# Cd6Te5Se (P31m): adjusting share of Cd replaced by Mg to reach a given volume per atom

At what share of Cd replaced by Mg does the volume per atom of Cd6Te5Se (P31m) reach 33.525 Å³, within 0.100 Å³? We answer this with PET-OMat-S calculations in UPET. We can carry out calculations at 0, 16.7, 50, 83.3 and 100 %, and at no other settings.

We started at 16.7 %, which gives 34.816 Å³.

That is too high, and one run does not show which way to go, so we tried 83.3 % next, which gives 33.503 Å³.

This is close enough to 33.525 Å³, and the search ends after two runs.

By interpolation, the value 33.525 Å³ itself lies at about 82.2 %.